We want to know at which share of Se replaced by S the density of BiSbTeSe2 (P2/m) comes to 6.6 g/cm³, allowing a deviation of 0.1 g/cm³. Calculations with LDA in CP2K give the answer. The set of allowed settings is limited to 0, 25, 50, 75 and 100 %.

The search begins with a run at 75 %, which gives 6.8 g/cm³.

This is too high, and a single run does not show which way to go. So a second run is made at 50 %. It gives 6.9 g/cm³.

Since the last step went the wrong way, the next run is at 100 %, on the other side. The result is 6.6 g/cm³.

That is close enough to 6.6 g/cm³, and no further runs are needed.